**A prescribed volume per atom for NbTe2 (C2/m) and the biaxial strain in the (001) plane required to reach it**

The biaxial strain in the (001) plane at which the volume per atom of NbTe2 (C2/m) attains 26.666 Å³, to within 0.050 Å³, is to be determined. For this purpose, calculations are carried out with r2SCAN+D3(BJ) using VASP. The settings open to calculation are restricted to -0.8, 0, +0.8 and +1.6 %.

The first run, at 0 %, gives 26.308 Å³. Because the current result is too low and stretching a crystal usually gives it more volume, the search proceeds to +1.6 %. The value found there is 26.978 Å³. A straight line drawn through the last two points meets the target at about +0.85 %. The next run is carried out at the nearest available setting, +0.8 %, with the result 26.645 Å³. Since this falls within the tolerance, the search is complete, three runs having been made.

The runs described above are listed in the table below in the order in which they were carried out.

| strain (%) | volume per atom (Å³) |
|---|---|
| 0 | 26.308 |
| 1.6 | 26.978 |
| 0.8 | 26.645 |